Setting the biaxial strain in the (001) plane to match a wanted band gap for InP (zinc blende)

The question here is at which biaxial strain in the (001) plane the band gap of InP (zinc blende) reaches 0.526 eV, within 0.010 eV. We answer it with PBE calculations in Elk. We started from structures that had been relaxed with PBEsol. Only the following settings are available for runs: -1.2, 0, +1.2 and +2.4 %.

To begin, we calculate at 0 %. The result is 0.660 eV. This is too high. To find out which way the value moves, we make a second run at +1.2 % and get 0.525 eV. The result falls within the tolerance, which completes the search. An interpolation between the calculated points puts exactly 0.526 eV at around +1.19 %.